For MgO (wurtzite), the biaxial strain in the (10-10) plane yielding a density of 2.753 g/cm³ to within 0.004 g/cm³ is sought. Rigid-ion Morse calculations with LAMMPS 22 Jul 2025 are used for this purpose. No settings other than -2, -1, 0, +1 and +2 % were available for the calculations.

A value of 2.817 g/cm³ results from the initial calculation at −2 %.

Because stretching a crystal usually lowers its density and the current value was too high, 0 % was chosen for the next run, giving 2.775 g/cm³.

The target is estimated at roughly +1.0 % by a straight line through the last two points. The calculation is performed at the nearest available setting, +1 %, giving 2.755 g/cm³.

This result is within the tolerance, so the search was concluded.